Screening crystals of three elements for a chosen Young's modulus

The search covers 10 crystals of three elements, with a Young's modulus of 43.40 GPa, within 10.00 GPa, as the aim. One candidate at a time is calculated with PET-OMAD-S in UPET. Earlier calculations supply the mean nearest-neighbour distance of the candidates, which the table below collects.

| candidate | structure | mean nearest-neighbour distance (Å) |
|---|---|---|
| Al2AsP | P2_1/m | 2.3723 |
| Sc5GaAs6 | P4/mmm | 2.6903 |
| Hf6CN5 | C2/m | 2.2395 |
| HfTiC2 | Cm | 2.1862 |
| Ti3GaC2 | P6_3/mmc | 2.2054 |
| WSiN2 | P3m1 | 1.8201 |
| Al4P3N | Pm-3m | 2.4244 |
| TiAl6Mo | C2/m | 2.6710 |
| W2MoSi6 | C222 | 2.5564 |
| LaPb3S4 | Pm-3m | 2.9505 |

Earlier results for crystals of three elements show that those with a larger mean nearest-neighbour distance mostly have a lower Young's modulus. The choice of candidate follows this rule. Starting with Ti3GaC2, the result is 276.57 GPa. Too high. Moving to a larger mean nearest-neighbour distance, the next candidate is Sc5GaAs6 (2.6903 Å), which gives 108.82 GPa. A linear estimate from the last two results places the target near a mean nearest-neighbour distance of 2.8794 Å. The closest remaining candidate is LaPb3S4 (2.9505 Å), which gives 48.45 GPa. This crystal matches the target, and the search ends here.